### Crystals that contain germanium screened for a target longitudinal speed of sound

Which of the 8 crystals that contain germanium reaches a longitudinal speed of sound of 3.409 km/s, within 0.200 km/s? The candidates are calculated in turn with PBEsol, using VASP.

Values of the mean nearest-neighbour distance from earlier calculations are available for all candidates and are listed below.

| candidate | structure | mean nearest-neighbour distance (Å) |
|---|---|---|
| MgGeO3 | R-3 | 1.902 |
| SiGeO4 | F-43m | 1.628 |
| Cs2Ge2O3 | R-3m | 2.245 |
| GeC | zinc blende | 1.976 |
| Zn3Si2GeC3S3 | P31m | 2.039 |
| BaGaGeH | P3m1 | 2.138 |
| Mg6SiGeSn | Imm2 | 2.768 |
| Mg3ZnSiGeO8 | P3m1 | 1.807 |

Among crystals that contain germanium, a larger mean nearest-neighbour distance has mostly been found together with a lower longitudinal speed of sound in earlier results. The search makes use of this.

The first candidate is Mg3ZnSiGeO8, and its longitudinal speed of sound comes out as 6.740 km/s. The result exceeds the target. The next candidate therefore has a larger mean nearest-neighbour distance: Cs2Ge2O3 (2.245 Å), which gives 3.477 km/s. Since this is within the tolerance, this crystal is the one that was looked for.